## Which of the crystals of space group F222 that contain silicon has the wanted mean nearest-neighbour distance

Problem: which of the 13 crystals of space group F222 that contain silicon has a mean nearest-neighbour distance of 2.533 Å, to within 0.005 Å? The mean nearest-neighbour distance is calculated with SevenNet-l3i5 in SevenNet, one candidate at a time. The candidates are listed below with their mean atomic mass, which is known beforehand.

| candidate | mean atomic mass (u) |
|---|---|
| TiVSi4 | 35 |
| TiWSi2Ge2 | 72 |
| TiMoSi4 | 43 |
| MoSiGe | 66 |
| CuAuHg2Si2 | 120 |
| ZrHfSi4 | 64 |
| TiTaSi2Ge2 | 72 |
| TiVSi2Ge2 | 50 |
| TaSiGe | 94 |
| HfTiSi4 | 56 |
| HfTaSi4 | 79 |
| TiPdSi | 61 |
| TiNbSi4 | 42 |

For crystals of space group F222 that contain silicon, earlier results show the mean nearest-neighbour distance is mostly larger where the mean atomic mass is higher. That points the way.

Starting with CuAuHg2Si2, the calculated mean nearest-neighbour distance is 2.699 Å.

Since the value exceeds the target, we choose a lower mean atomic mass: TiVSi2Ge2 (50 u), which gives 2.537 Å.

That is close enough to the target, so this crystal is the answer.